Among 11 films that contain oxygen, we looked for a crystal whose ionisation energy came to 6.258 eV, to within 0.070 eV, running PBEsol in the unnamed plane-wave code for one candidate at a time. Here is the mean nearest-neighbour distance for each candidate, as known from earlier calculations.

```
candidate               crystal structure                     film  mean nearest-neighbour distance (Å)
ZnAlNO(100)                        Pca2_1                    8.2 Å                                 1.82
AlInCu2O4(10-10)                    P-3m1                    5.3 Å                                 1.86
Rb3Sr3Se2C3O7F3(11-20)                  –   8 Å, Se at the surface                                 1.89
Si2N2O(010)                        Cmc2_1                    5.5 Å                                 1.63
SrHfO3(001)                          Pnma                    8.6 Å                                 2.10
ThSO(100)                          P4/nmm                    3.9 Å                                 2.45
SiO2(001)                        P4_12_12                   10.6 Å                                 1.59
La2O3(11-20)                        P-3m1                    5.9 Å                                 2.29
Y10Se2O13(100)                          –  11 Å, Se at the surface                                 2.24
SiGeN2O(001)                         P2_1                   19.2 Å                                 1.70
HfTiO4(001)                          C2/m                   21.6 Å                                 1.93
```

The choice was guided by earlier results for films that contain oxygen, where those with a larger mean nearest-neighbour distance mostly had a lower ionisation energy.

We started with SiO2(001), which gave 8.082 eV. The value was too high. Next came SrHfO3(001), a crystal with a larger mean nearest-neighbour distance (2.10 Å), and it gave 5.827 eV. The linear estimate from the last two results gave a mean nearest-neighbour distance of about 2.00 Å for the target. Nearest among the rest was HfTiO4(001), at 1.93 Å, with a result of 6.232 eV. So this crystal was the one, and the search ended.